# Finding the share of Sc replaced by Al that gives ScIr (CsCl type) a target volume per atom

We looked for the share of Sc replaced by Al that brings the volume per atom of ScIr (CsCl type) to 14.8 Å³ (tolerance 0.1 Å³), calculating with PBEsol in VASP. The settings open to us are limited to 0, 25, 50, 75 and 100 %.

We started at 100 %, which gives 13.4 Å³. Starting from an extreme setting gave a value below the target. That leaves only the settings on one side, and 50 % comes next, at 14.7 Å³. That falls within the tolerance, which ends the search after two runs.